Which of 14 crystals that contain tantalum has a mean nearest-neighbour distance of 1.9430 Å, within 0.0200 Å? Calculations with MACE-MPA-0 in MACE are run for one candidate at a time. The mean atomic mass of each candidate needs no new calculation. It is given in the table below.

| candidate | mean atomic mass (u) |
|---|---|
| TaSeN (P2_1/c) | 91.3 |
| Ta2Nb4O15 (Cm) | 46.4 |
| Ta2CrC3 (Immm) | 75.0 |
| Ta4CN3 (P-3m1) | 97.2 |
| Sr3Ta2O8 (R-3m) | 57.9 |
| TiTaRu2 (Pmma) | 107.7 |
| Hf2Ta3N5 (R-3m) | 97.0 |
| TaCrAlC (P6_3mc) | 68.0 |
| TaNbN2 (P321) | 75.5 |
| Li2TaNbO6 (Pmm2) | 38.4 |
| KNaTaAsO6 (F-43m) | 41.4 |
| TaCoSi2Ge2 (R3m) | 73.6 |
| TaNbC2 (Imma) | 74.5 |
| Ti3Ta3C4 (P3m1) | 73.4 |

Among crystals that contain tantalum, the mean atomic mass and the mean nearest-neighbour distance mostly rise together, according to earlier results. The search uses this relation.

For the first candidate, TaCrAlC, the mean nearest-neighbour distance is 2.2026 Å. The target lies below this value. The next crystal should have a lower mean atomic mass, and KNaTaAsO6, at 41.4 u, is chosen. Its result is 2.0565 Å. Since the result is too high, a candidate with a lower mean atomic mass is chosen. Li2TaNbO6 has a mean atomic mass of 38.4 u and gives 1.9446 Å. This crystal is therefore the one sought, and the search ends.